Finding the biaxial strain in the (0001) plane at which Al2SeS (P-6m2) has the desired band gap

For Al2SeS (P-6m2), the biaxial strain in the (0001) plane is sought at which the band gap equals 1.11 eV to within 0.01 eV. The calculations use PBE+D3(BJ) in VASP. Only the settings 0, +0.8, +1.6 and +2.4 % are available for runs.

The search begins at +2.4 %, with a result of 1.06 eV.

The first value, obtained at the extreme setting, falls short of the target. Only one side is left open, and the next run, with +1.6 %, gives 1.11 eV.

This value meets the tolerance, and no further runs are needed.